Calculations with PBE, carried out in VASP 6.6.1, are used to find the biaxial strain in the (001) plane that brings the volume per atom of MnFeNi6 (P4/mmm) to 11.123 Å³, within 0.020 Å³. Of all possible settings, only -1.2, 0, +1.2 and +2.4 % are covered by calculations.

The search begins at 0 %, with a result of 11.249 Å³. The value so far is too high. Since stretching a crystal usually gives it more volume, the next setting is -1.2 %, on the side this points to. It gives 11.124 Å³. Here the result is close enough to 11.123 Å³ to fall within the tolerance, which ends the search.